# Finding the biaxial strain in the (0001) plane that gives Li2BrCl (P3m1) the band gap I want

Which biaxial strain in the (0001) plane brings the band gap of Li2BrCl (P3m1) to 5.09 eV, within 0.01 eV, can be answered with PBEsol calculations in the unnamed code, and that is what was done here. The calculations can only be done at -1, 0, +1 and +2 %, not at values in between.

A first calculation at 0 % comes out at 5.03 eV.

That is too low, and since a single run does not show which way to go, a second run was made at -1 %, giving 4.99 eV.

The direction was wrong, so the search turns around to +1 %, where the result is 5.06 eV.

Following a linear estimate based on the last two runs, the target lies near +1.9 %. The nearest available choice, +2 %, gives 5.09 eV.

That meets the target within the tolerance, so we can stop here.